Which of 16 crystals of space group R3m has a minimum direct gap of 1.11 eV, within 0.10 eV? The minimum direct gap is calculated for one candidate at a time, with RPBE in SIESTA. Earlier calculations provide the formation energy of every candidate. The values are shown below.

\begin{tabular}{lr}
\hline
candidate & formation energy (eV/atom) \\
\hline
TiSi3C4 & -0.1618 \\
Mg4TeSe3 & -1.1541 \\
Cd6HgTe7 & -0.4402 \\
Mg5TeSe2S2 & -1.2099 \\
MgHgTeSe & -0.6621 \\
CsLaNF & -1.9263 \\
Mg4Se3S & -1.2943 \\
HfSi3C4 & -0.1004 \\
Al6InSb7 & -0.1925 \\
AlGaO3 & -2.2174 \\
ScAlN2 & -1.4480 \\
ScGaO3 & -2.3659 \\
Mg2Zn3Cd2Se7 & -0.8356 \\
ZrSi3C4 & -0.0797 \\
Mg2Zn3Cd2O7 & -1.6522 \\
GaAlP2 & -0.5297 \\
\hline
\end{tabular}

A trend known from earlier results for crystals of space group R3m was used: a higher formation energy mostly goes with a smaller minimum direct gap.

First, ScAlN2 is calculated, giving a minimum direct gap of 3.18 eV. A crystal with a higher formation energy is required, as the last value is too high. ZrSi3C4, whose formation energy is −0.0797 eV/atom, yields 1.10 eV. The target of 1.11 eV is matched within the tolerance by this crystal, and the search was closed after two runs.